## Biaxial strain in the (001) plane as a means of setting the strain normal to the plane of ZrTaC2 (P4/mmm)

At what biaxial strain in the (001) plane does the strain normal to the plane of ZrTaC2 (P4/mmm) reach 0.67 %, within 0.06 %? We answer this with PBE calculations in Quantum ESPRESSO. Runs are limited to -1.6, -0.8, +0.8 and +1.6 %, and no intermediate settings are available.

The first run, at +1.6 %, gives -0.59 %. So far the value is too low. It is known that a crystal that is stretched in a plane usually gets thinner across it. The search therefore moves to +0.8 %, which gives -0.30 %. Drawing a straight line through the two most recent points gives about -1.88 % for the target. The closest setting we can use is -1.6 %, and it yields 0.65 %. The result of 0.65 % at -1.6 % is within the tolerance, which completes the search after three runs.